## A crystal with a chosen minimum direct gap from among films with (100) faces

Among 15 films with (100) faces, we look for one whose minimum direct gap comes to 2.13 eV within 0.10 eV, calculating the minimum direct gap with r2SCAN in the unnamed code for one candidate after another. Earlier calculations provide the mean nearest-neighbour distance for every candidate, as collected below.

```
candidate,crystal structure,film,mean nearest-neighbour distance (Å)
MgBi2O6(100),P4_2/mnm,4.9 Å,2.028
ScTaO4(100),Cmmm,6.7 Å,1.887
ZrTiO4(100),–,"10 Å, O at the surface",1.929
Sr2ZrSnO6(100),P4/mbm,8.7 Å,2.109
SrCaTi2O6(100),I-42m,8.2 Å,1.984
SiO2(100),P4_32_12,7.5 Å,1.614
Ga5Sb3As2(100),Imm2,4.2 Å,2.485
Mg2SbN3(100),Cmc2_1,10.3 Å,1.992
AlGa2In3P6(100),C2,12.0 Å,2.400
LiGeBO4(100),I-4,11.3 Å,1.570
Zn4CdTe4Se(100),Imm2,8.6 Å,2.550
SrTiO3(100),I4/mcm,11.1 Å,1.990
Li2MgZrO4(100),I-4m2,10.5 Å,2.057
ZnCd2S3(100),C2,18.0 Å,2.397
Si3SnF(100),–,"13 Å, H-capped, F at the surface",2.120
```

Earlier results for films with (100) faces show that those with a larger mean nearest-neighbour distance mostly have a smaller minimum direct gap. This guides the choice among the candidates.

The search starts with AlGa2In3P6(100), and the result is 1.60 eV.

To raise the result, a crystal with a smaller mean nearest-neighbour distance is chosen, namely ZnCd2S3(100) at 2.397 Å, and it yields 2.04 eV.

This meets the target 2.13 eV within the tolerance, and the search among the crystals concludes after two runs.